Problem: at which share of Ca replaced by Sn does the mean nearest-neighbour distance of Ca2Ta2O7 (Fd-3m) reach 2.0567 Å, within 0.0010 Å? Calculations with PBEsol in GPAW answer this. Only the following settings are available for calculation: 0, 25, 50, 75 and 100 %.

Starting at 50 % gives 2.0603 Å. The value lies above the target. With only one run, the direction is unknown, so 0 % is tried next. It yields 2.0518 Å. From the last two runs, a straight line puts the target near 29 %. Taking the closest setting, 25 %, gives 2.0560 Å. The result lies within the tolerance, and the search stops here, after three runs.

All runs are summarised below, in the order of execution.

| share replaced (%) | mean nearest-neighbour distance (Å) |
|---|---|
| 50 | 2.0603 |
| 0 | 2.0518 |
| 25 | 2.0560 |